The question is which of 11 crystals that contain hafnium has a band gap of 2.356 eV, to within 0.200 eV. Candidates are calculated one after the other with WC in GPAW. All calculations start from structures that had been relaxed with PBE.

The candidates and their known mean atomic masses are listed below.

| candidate | mean atomic mass (u) |
|---|---|
| ZrHfSi2 (P2_1/m) | 81 |
| HfTi2TaSi4 (Pmmm) | 71 |
| Sr2HfNbO6 (P4/mmm) | 54 |
| Hf2Pb2P3Cl3 (P-6m2) | 97 |
| Li2HfF6 (P-31m) | 34 |
| HfTa2Si6 (C222) | 79 |
| SrZrHfPbO6 (I-4) | 66 |
| ZrHfSi2O8 (Pm) | 38 |
| ZrHfPb2O6 (P4/mmm) | 78 |
| HfSiC2 (P3m1) | 58 |
| HfSiO4 (Pmc2_1) | 45 |

In crystals that contain hafnium, the band gap and the mean atomic mass have mostly varied in opposite directions in earlier results. The search relies on this tendency when choosing candidates.

The first candidate is Li2HfF6. Its band gap comes out as 7.234 eV. The value exceeds the target, so the search moves to a higher mean atomic mass. The next candidate, ZrHfPb2O6, has 78 u. It yields 2.254 eV. This crystal meets the target of 2.356 eV within the tolerance. Two runs were needed in total.